Which biaxial strain in the (010) plane gives CO2 (Ima2) a volume per atom of 9.14 Å³ within 0.01 Å³? Runs with PBEsol in VASP answer this. Only the settings -2, -1, 0, +1 and +2 % are available for runs.

At +2 % the value is 9.38 Å³.

As stretching a crystal usually gives it more volume, a value that is too high points to 0 %. That run gives 9.25 Å³.

The last two runs, joined by a straight line, put the target near −1.7 %. At −2 %, the closest setting available: 9.12 Å³.

The runs at −2 % and 0 % bracket the target. Next, −1 % between them, giving 9.18 Å³.

Neither −2 % nor −1 %, the two settings whose results enclose 9.14 Å³, is within tolerance. −2 % is closer, giving 9.12 Å³. A straight line between them places the target at approximately −1.7 %.